The question here is at which pressure the lattice parameter a of GePb2C (P3m1) reaches 3.59 Å, within 0.01 Å. We answer it with rev-vdW-DF2 calculations in Quantum ESPRESSO. The available settings are limited to 0, 1, 2 and 4 GPa.

The first run, at 0 GPa, gives 3.62 Å.

Our current value is too high, and pressure usually shortens the lattice parameters. The search therefore moves to 1 GPa, which gives 3.60 Å. The result falls within the tolerance, so the search is finished after two runs.